Screening crystals with the rock-salt structure for a target maximum zone-centre phonon frequency without LO shift

Here we search for a maximum zone-centre phonon frequency without LO shift of 224.0 cm⁻¹, within 20.0 cm⁻¹, among 13 crystals with the rock-salt structure. Candidates are calculated one at a time with optB88-vdW in CP2K 2026.2. The following table shows the volume per atom for all candidates, known from earlier calculations.

```
candidate  volume per atom (Å³)
AlP                       16.47
ZrP                       18.72
LaBi                      37.24
AlN                        8.39
TaB                       12.11
AlSb                      24.79
AlAs                      19.01
ScBi                      27.65
TiN                        9.60
YBi                       31.86
VC                         9.05
MoN                       10.28
ZrN                       12.27
```

Earlier results for crystals with the rock-salt structure show that those with a larger volume per atom mostly have a lower maximum zone-centre phonon frequency without LO shift. We use this to guide the choice.

Starting with ZrN, we get a maximum zone-centre phonon frequency without LO shift of 473.5 cm⁻¹. The result is above the target. We therefore pick a crystal with a larger volume per atom, AlSb (24.79 Å³), and get 125.1 cm⁻¹. A linear estimate gives a volume per atom of about 21.24 Å³ for the target. The nearest remaining candidate is AlAs (19.01 Å³), which gives 144.4 cm⁻¹. Since we are below the target, we move to a smaller volume per atom and try AlP, with a volume per atom of 16.47 Å³. This gives 191.1 cm⁻¹. The search ends here without a hit. The rule that guided it, combined with what we computed, points to a volume per atom somewhere from 12.27 Å³ to 16.47 Å³. There is no untried candidate in that interval, so we stop. For the record, the closest result was the one for AlP, at 191.1 cm⁻¹.